### Finding the biaxial strain in the (001) plane at which SrTiO3 (cubic perovskite) reaches a target volume per atom

We sought the biaxial strain in the (001) plane at which the volume per atom of SrTiO3 (cubic perovskite) reaches 12.008 Å³, within 0.030 Å³, using PET-OMAD-S calculations in UPET 0.3.1. Only the settings -2, -1, 0, +1 and +2 % are accessible in the present set of runs.

We started at -2 %, which gives 11.448 Å³. At this stage the result was too low. It is known that stretching a crystal usually gives it more volume, so 0 % was chosen next, giving 11.771 Å³.

Linear estimation from the last two results places the target near +1.5 %, so we ran +1 %, which yields 11.940 Å³. Continuing beyond the previous setting to +2 % gives 12.111 Å³. Neither +1 % nor +2 %, which are neighbouring settings, gives a result within the tolerance, although the target of 12.008 Å³ lies between their values. The closest result is that of +1 %, namely 11.940 Å³. A linear estimate between the two points gives about +1.4 %.